Using rev-vdW-DF2 in CP2K 2026.2, we determined the strain along [001] under uniaxial stress required for the uniaxial stress of InP (zinc blende) to equal 0.709 GPa within 0.200 GPa. Runs are available at -3, -1.5, +1.5 and +3 % and at no other settings.

An initial calculation at +3 % returned 1.680 GPa. The current result was too high, and given that more stretching needs more tensile stress, the appropriate next setting was +1.5 %. This run returned 0.816 GPa. With this value inside the tolerance, the search was concluded.